## Screening crystals that contain tin by effective hole mass

Here the target is an effective hole mass of 1.45 mₑ, within 0.09 mₑ. There are 14 crystals that contain tin to choose from. We work through them one at a time with PBE in VASP.

Below is the band gap for each candidate. These values come from earlier calculations.

```
candidate            band gap (eV)
SnPbO3 (I4/m)                1.427
ZrTi2SnO8 (Imm2)             1.790
SrSnSe2 (Fd-3m)              1.482
ZrSnO4 (Pc)                  2.817
MgZnGeSnN4 (P1)              1.193
ZnCdSn2O4 (P4mm)             0.760
Zn2CdSnO4 (P1)               0.450
HfGeSn2O8 (P2/m)             1.238
Sr3HfSn2O9 (P4/mmm)          1.647
Na2Sn2O3 (R-3m)              1.546
Ta2Sn2Pb4O13 (Imm2)          1.500
Ca3Ti2SnO9 (Amm2)            2.504
Mg4Zr2SiSnN8 (P1)            2.341
SnSiO4 (Pmn2_1)              1.709
```

For crystals that contain tin, earlier results link band gap and effective hole mass. Where the band gap is larger, the effective hole mass is mostly larger too. That steers the search.

SnPbO3 comes first. Its effective hole mass is 3.60 mₑ.

Too high. The next candidate should have a smaller band gap. We take Zn2CdSnO4 (0.450 eV), which gives 1.49 mₑ.

That matches 1.45 mₑ. The search ends after two runs.